The goal is a volume per atom of 25.495 Å³, within 0.600 Å³, and the candidates are 11 crystals of space group P4/mmm that contain bromine. Calculations with PBE in VASP are done for one candidate at a time. The table below lists the mean atomic mass of each candidate, which is already known.

```
candidate	mean atomic mass (u)
LiTlBr2	92.78
CsRbSn2Br6	93.52
NaSnBr2F	64.10
Sc2PBr3	60.10
Rb2CaSnBr6	80.91
Na6IBrO2	37.67
Rb2SnPbBr6	97.63
CsCaIBr2	91.94
K2SnPbBr6	88.35
Cs2SnPbBr6	107.12
Cs4RbBr2F3	83.39
```

In earlier results for crystals of space group P4/mmm that contain bromine, the mean atomic mass and the volume per atom mostly rise together, so that a higher mean atomic mass tends to mean a larger volume per atom. The candidates are picked with this in mind.

We start with Cs4RbBr2F3, which gives 30.982 Å³. The result is above the target. We therefore move to a crystal with a lower mean atomic mass, namely NaSnBr2F (64.10 u), which gives 31.990 Å³. Against expectation, NaSnBr2F lies further from the target. The mean atomic mass alone does not decide the outcome, so the search goes on. Since the value is too high, the next choice is Na6IBrO2, with a lower mean atomic mass of 37.67 u. The result is 20.439 Å³. Since the value is too low, the next choice is Sc2PBr3, with a higher mean atomic mass of 60.10 u. The result is 25.677 Å³. With this result, the search for a crystal near 25.495 Å³ is complete.